We ask at which pressure the mean nearest-neighbour distance of GaAlP2 (P3m1) reaches 2.360 Å, within 0.001 Å, and answer with PBE+D3(BJ) calculations in CP2K. Runs are available at 0, 0.5, 1, 1.5 and 2 GPa and at no other setting.

The first run, at 2 GPa, gives 2.343 Å. With the value too low, the study turns to the side that the physics favours, because pressure usually brings the atoms closer together. It runs 1 GPa and obtains 2.352 Å.

Drawing a straight line through the last two results places the target near 0.11 GPa. We take 0 GPa, the nearest setting we can use, and obtain 2.361 Å. The result lies within the tolerance, which ends the search after three runs.

We collect all runs in the following table, in the order in which they are made.

| pressure (GPa) | mean nearest-neighbour distance (Å) |
|---|---|
| 2 | 2.343 |
| 1 | 2.352 |
| 0 | 2.361 |